## Exercise: setting the minimum direct gap of GaInO3 (R3c) by changing the biaxial strain in the (0001) plane

At which biaxial strain in the (0001) plane does the minimum direct gap of GaInO3 (R3c) reach 1.66 eV, within 0.02 eV? We answer this with PBE calculations in Quantum ESPRESSO. You can only run the calculation at the following settings: -1.5, 0, +1.5 and +3 %.

The first run, at 0 %, gives 1.54 eV. This value is below the target. With only one point, the direction is not yet clear, so we try +1.5 % next and get 1.38 eV. The linear estimate from the last two runs is about -1.1 %. Of the available settings, -1.5 % is nearest. It gives 1.66 eV. The result is within the tolerance, and the search is finished after three runs.